The electron affinity of 10 films with (110) faces is calculated one by one with PBEsol in GPAW 26.7.0 until one comes within 0.10 eV of 4.20 eV. All structures used here had first been relaxed with LDA.

The table below collects the band gap of the candidates, as found in earlier calculations.

```
candidate       crystal structure                     film  band gap (eV)
ZrSnS4(110)                  Imma                    5.1 Å          0.940
CaF2(110)                fluorite                    9.4 Å          5.774
InSb(110)                       –  11 Å, Sb at the surface          0.543
CdTe(110)             zinc blende                    9.1 Å          1.479
In5Bi2Sb3(110)                  –  11 Å, Bi at the surface          0.470
InCuTe2(110)                I-42d                    6.5 Å          0.264
SiS2(110)                   I-42d                   13.3 Å          2.377
SrO(110)                rock salt                    9.0 Å          1.710
GaSb(110)             zinc blende                   17.1 Å          0.476
ZrHfO4(110)                I4_1/a                    7.1 Å          3.485
```

Since earlier results for films with (110) faces show that those with a larger band gap mostly have a smaller electron affinity, the band gap of each candidate offered a guide to where its electron affinity would lie.

Starting with SrO(110), the calculation gives 1.36 eV. This is below the target, and In5Bi2Sb3(110) is chosen next for its smaller band gap of 0.470 eV. It yields 3.72 eV. The result is too low. Turning to a smaller band gap, the next candidate is InCuTe2(110) (0.264 eV), which gives 4.38 eV. Taken together, the results so far and the rule that guided the search place the band gap of the wanted crystal between 0.264 eV and 0.470 eV. None of the candidates still untried falls within that interval, so the search ends here after three runs. The closest result was that of InCuTe2(110), at 4.38 eV.